We determine the biaxial strain in the (001) plane for which the in-plane stress of TiSi2O6 (C222) comes to −1.86 GPa, within 0.20 GPa, by a sequence of calculations with CHGNet 0.3.0 in the chgnet package. At settings other than -2, -1, +1 and +2 %, no runs could be done.

A first run is made at +2 %. It gives 1.66 GPa.

The current result is too high, and more stretching needs more tensile stress. This fixes the side on which the next setting is chosen. At +1 % the calculation gives 0.86 GPa.

A linear estimate from the last two results places the target near −2.4 %. The run is made at −2 %, the closest available setting, and yields −1.76 GPa.

The result therefore agrees with the target of −1.86 GPa within the tolerance, and no further run is needed.